Which of 10 crystals of space group Amm2 has a density of 10.178 g/cm³, within 0.100 g/cm³? The density is calculated for one candidate at a time, with PBE in CP2K 2026.2. Each candidate comes with a known mean atomic mass:

```
candidate    mean atomic mass (u)
Ni2PtRu3Si3                 77.77
BaSrPt2Sb6                 134.57
SnPbSO2                     77.99
TaWSi3Ge                    86.95
SnPbO3                      74.78
ScNbPb2O6                   64.83
TiVSi4                      35.19
Pd3PtRu2Si3                 88.97
Hf2In3Au3                  161.54
HfGeO3                      59.82
```

A rule from earlier results applies to crystals of space group Amm2. Those with a higher mean atomic mass mostly have a higher density. So the mean atomic mass guides the choice.

First up: TaWSi3Ge, with a density of 9.898 g/cm³. This falls short. A higher mean atomic mass should help, so Pd3PtRu2Si3 is tried. Its mean atomic mass is 88.97 u, its result 10.193 g/cm³. It meets the tolerance. This crystal is the answer, found after two runs.